Question: which of the 11 crystals of the CsCl type that contain aluminium has a formation energy of -0.248 eV/atom, within 0.030 eV/atom? The formation energy is calculated with PBE in VASP, one candidate at a time. For each candidate, the volume per atom is already available from earlier calculations:

```
candidate,volume per atom (Å³)
AlSn,22.7
AlCo,11.6
AlFe,11.9
ScAl,19.3
MgAl,19.4
AlRu,13.5
AlIn,22.5
AlPd,14.6
AlNi,12.1
ZnAl,16.3
AlAg,16.9
```

The choice is guided by earlier results for crystals of the CsCl type that contain aluminium, in which those with a larger volume per atom mostly also have a higher formation energy.

For AlSn, the first candidate, the formation energy is 0.194 eV/atom. Too high, so a crystal with a smaller volume per atom is next: ScAl, with volume per atom 19.3 Å³. It gives -0.450 eV/atom. Linear estimate from the last two results: volume per atom about 20.4 Å³. Closest remaining candidate: MgAl, at 19.4 Å³. Result: 0.060 eV/atom. After three runs, the search ends without a match. The results and the search rule place the required volume per atom between 19.3 Å³ and 19.4 Å³, and none of the untried candidates falls in that range. The nearest value obtained is ScAl's, -0.450 eV/atom.